This page follows a search among 12 crystals of space group P-4m2 that contain sulfur for a minimum direct gap of 1.106 eV, within 0.070 eV. Each candidate gets its own PBEsol calculation in FLEUR.

For each candidate we already know the mean atomic mass, as listed below.

| candidate | mean atomic mass (u) |
|---|---|
| MgCdS2 | 50 |
| Zn2TeS | 73 |
| Zr3HfS8 | 59 |
| Mg2SeS | 40 |
| CdZnS2 | 60 |
| Cd2SeS | 84 |
| CsKMgS2 | 52 |
| Zn3HgS4 | 66 |
| Cd3HgS4 | 83 |
| ZnCd3S4 | 66 |
| ZrHfS4 | 66 |
| CdHgS2 | 94 |

Earlier results for crystals of space group P-4m2 that contain sulfur suggest a rule of thumb. If the mean atomic mass is higher, the minimum direct gap is mostly smaller, and this steers the search. We start with Cd3HgS4, which gives 0.556 eV. The result is too low. Next comes Zn2TeS, whose mean atomic mass is lower at 73 u, and it yields 0.883 eV. We need a higher result, so we take Zn3HgS4, with a lower mean atomic mass of 66 u. The calculation gives 1.099 eV. The search therefore ends with this crystal as the one we are looking for.